For WMo3Se2S6 (Cm), the pressure giving a lattice parameter c of 5.47 Å within 0.01 Å is located by calculations with PBE+D3(BJ) in VASP. Calculations are available only at the following settings: 0, 2, 4 and 6 GPa.

The first run, at 4 GPa, gives 5.44 Å. It is known that pressure usually shortens the lattice parameters. As the value was too low, the search moved to 2 GPa, and the result was 5.47 Å. This lies within the tolerance of the target value, and the search ends here.